# Finding a target volume per atom among crystals that contain boron

The question here is which of 9 crystals that contain boron reaches a volume per atom of 15.5 Å³, within 0.3 Å³. Candidates are calculated one after the other with PET-MAD-S 1.6+D3(BJ), using UPET.

The table below lists the mean atomic mass of each candidate, which was known before the search began.

```
candidate             mean atomic mass (u)
Al4B4SbAs3N4 (P-6m2)                 34.61
Sc2GaB3N6 (Cm)                       23.01
AlB7P4N4 (Pmm2)                      17.66
AlBPN (P3m1)                         20.69
ScB5N6 (R32)                         15.25
Al2GaBSb2As2 (Cm)                    65.98
AlB7P8 (Pmm2)                        21.90
BSe (R-3m)                           44.89
AlB5N6 (P-62m)                       13.76
```

Within crystals that contain boron, previous results show a link between the two properties: a higher mean atomic mass mostly means a larger volume per atom. The next candidate is chosen with this in mind.

The search starts with Sc2GaB3N6, whose volume per atom turns out to be 10.0 Å³.

That is below the target. The next candidate therefore has a higher mean atomic mass: BSe, at 44.89 u, which gives 15.6 Å³.

This crystal meets the target of 15.5 Å³, which ends the search.